Search over biaxial strain in the (001) plane for a target volume per atom in Ba2ZrTiO6 (Pmm2)

Task: find the biaxial strain in the (001) plane at which the volume per atom of Ba2ZrTiO6 (Pmm2) reaches 13.57 Å³, within 0.02 Å³. Calculations use PBEsol in VASP. The available settings are limited to -3, -2, -1 and 0 %, and no runs are possible in between.

The first run, at 0 %, gives 13.85 Å³. The result so far is too high, and stretching a crystal usually gives it more volume. On that basis the search continues with -1 %, which returns 13.68 Å³. A straight line through the two latest points meets the target near -1.6 %, so -2 % is chosen. Result: 13.56 Å³. That meets the target of 13.57 Å³ within the set tolerance, so no further runs are needed.

The following table records each of the runs above in the sequence in which they were made.

```
strain (%)  volume per atom (Å³)
0                          13.85
-1                         13.68
-2                         13.56
```